### Screening of crystals that contain aluminium for a target longitudinal speed of sound

The objective was a longitudinal speed of sound of 5.7 km/s, within 0.1 km/s, from one of 9 crystals that contain aluminium. Candidates were calculated one after another in UPET 0.3.1 with PET-OMat-S.

The mean atomic mass was known for each candidate in advance:

| candidate | structure | mean atomic mass (u) |
|---|---|---|
| Al5As4P | R3m | 47 |
| Al3PN2 | I-4m2 | 23 |
| Al8Si5B | R-3m | 26 |
| TiTaAl4 | P2/m | 56 |
| Al4As2PN | Cm | 38 |
| TiAl2Co4W | P4/mmm | 65 |
| AlB3As4 | P-43m | 45 |
| Ti2Al5Ag | P2 | 42 |
| Al3Cu3Ru4 | C2/m | 68 |

For crystals that contain aluminium, earlier results indicated that the longitudinal speed of sound was mostly lower where the mean atomic mass was higher. The search made use of this.

The initial candidate, TiAl2Co4W, yielded a longitudinal speed of sound of 5.9 km/s.

Since the value exceeded the target, Al3Cu3Ru4 was chosen for its higher mean atomic mass of 68 u. The result was 5.7 km/s.

The requirement was met, and no further crystals were examined.